# Finding the biaxial strain in the (001) plane that gives TeO2 (P4_32_12) a chosen minimum direct gap

Here the biaxial strain in the (001) plane serves as the setting to be tuned. The goal is a minimum direct gap of 2.899 eV for TeO2 (P4_32_12), within 0.006 eV, as calculated with PBE in VASP. The search is restricted to -1.6, -0.8, 0, +0.8 and +1.6 %, since runs are possible at these settings alone.

The initial setting is 0 %. It gives 2.873 eV.

The value falls short of the target. A second setting, +0.8 %, is tried to see how the result responds. It gives 2.842 eV.

A linear estimate from the last two results points to about -0.67 %. The run at -0.8 %, the closest available setting, gives 2.903 eV.

The result meets the target of 2.899 eV within the tolerance. No further run is needed, and the search ends after three runs.